How we set the maximum atomic spin moment of Rb3CrBr6 (I4/mmm) by changing the pressure

What we set out to find was the pressure that brought the maximum atomic spin moment of Rb3CrBr6 (I4/mmm) to 2.701 μB within 0.007 μB, using PBEsol calculations in GPAW. Only the settings 0, 2, 4 and 8 GPa are admissible for the calculations.

To begin with we ran at 0 GPa, and the result was 2.739 μB. That first run, at the outermost setting, gave a value that was too high. Nothing lay past it, so we went the other way to 2 GPa, and the result was 2.697 μB. So we had hit the target within the tolerance and stopped. By interpolation between the runs, the setting for exactly 2.701 μB was about 1.81 GPa.